We seek the thickness of a film with (111) faces at which the band gap of Cu2O (Pn-3m) reaches 0.75 eV within 0.01 eV, using calculations with PBEsol in VASP 6.6.1. Computations were restricted to 4.9, 7.3, 9.8 and 12.2 Å.

A first run at 9.8 Å gives 0.54 eV. This is too low, and one run does not show which way to go, so a second run is made at 4.9 Å. It gives 0.75 eV. This meets the target within tolerance, which ends the search.